The aim of this search is to find which of 8 crystals of space group P-4m2 has a minimum direct gap of 0.30 eV, within 0.06 eV. The minimum direct gap is calculated with PBE in VASP for one candidate at a time. The following table collects the volume per atom of every candidate, taken from earlier calculations.

| candidate | volume per atom (Å³) |
|---|---|
| GeC3 | 8.708 |
| TaBiO4 | 12.767 |
| SnC3 | 10.406 |
| ZrHf2GeO8 | 11.165 |
| Al2GaInSb4 | 31.629 |
| ScTaN2F2 | 11.569 |
| SiC3 | 8.076 |
| Rb3K3Au2O2 | 32.831 |

Among crystals of space group P-4m2, earlier results show that those with a larger volume per atom mostly have a smaller minimum direct gap. This trend guided the choice of candidates.

1. As a starting point, ZrHf2GeO8 is calculated, giving a minimum direct gap of 1.06 eV.
2. The value exceeds the target, and the search therefore moves to a larger volume per atom. For TaBiO4, with a volume per atom of 12.767 Å³, the result is 1.43 eV.
3. With TaBiO4, the result moved in the direction opposite to the one suggested by the volume per atom. The rule of thumb is thus only approximate, and the search proceeds. With the result too high, Al2GaInSb4 is chosen next for its larger volume per atom of 31.629 Å³. It gives 0.28 eV.

This crystal is therefore the one that was sought, found after three runs.